Finding a crystal with a given density of states near the Fermi level among crystals that contain antimony

The task is to find, among 11 crystals that contain antimony, one with a density of states near the Fermi level of 0.48 states/eV per atom to within 0.01 states/eV per atom. I run vdW-DF-C09 in SIESTA for one candidate after another. The crystal structures used here had been relaxed beforehand with PBE.

The mean atomic mass of all candidates is known beforehand. It is given in the following table.

```
candidate	structure	mean atomic mass (u)
Ba4BiSb	I4mm	146.68
MgAg4Sb2	R-3m	99.90
Al2In2Sb3N	Pmm2	82.86
CdAg4Sb2	R-3m	112.49
LiAg4Sb2	R-3m	97.42
AlAg6Sb	Pmm2	99.50
Ag4PbSb2	R-3m	126.03
Sr2VSbO6	Pm	44.39
NaAg4Sb2	R-3m	99.71
BiSbO4	P-4m2	65.79
PtSb	NiAs type	158.42
```

Earlier results for crystals that contain antimony show that those with a higher mean atomic mass mostly have a higher density of states near the Fermi level. I use this to choose the next candidate.

The first candidate is Al2In2Sb3N, with a density of states near the Fermi level of 0.21 states/eV per atom.

Below the target. A crystal with a higher mean atomic mass comes next, PtSb with 158.42 u, giving 0.48 states/eV per atom.

The result lies within the tolerance, so this crystal is the one sought.